Among 8 crystals of space group I4_1/amd, a crystal with a band gap of 2.67 eV, within 0.20 eV, is sought. Each band gap comes from an r2SCAN calculation in GPAW, done one candidate after another. Relaxation of the structures had been done with PBE in advance. The mean atomic mass of each candidate is already known and is listed below.

| candidate | mean atomic mass (u) |
|---|---|
| Ge | 73 |
| SnO2 | 50 |
| CsReSe4 | 106 |
| CsReO4 | 64 |
| ScPO4 | 23 |
| ZrO2 | 41 |
| SiO2 | 20 |
| NiCu | 61 |

The choice is guided by earlier results for crystals of space group I4_1/amd: those with a higher mean atomic mass mostly have a smaller band gap.

Starting with ScPO4, the band gap comes out as 5.05 eV.

Since the result is too high, SnO2 is chosen for its higher mean atomic mass (50 u). It gives 1.94 eV.

Drawing a straight line through the last two results points to a mean atomic mass of about 44 u. ZrO2, with 41 u, is nearest among those left and gives 4.45 eV.

After three runs, no crystal matching the target of 2.67 eV was found. The results and the search rule place the required mean atomic mass between 41 u and 50 u. No remaining candidate lies in this interval. Closest so far: SnO2, with 1.94 eV.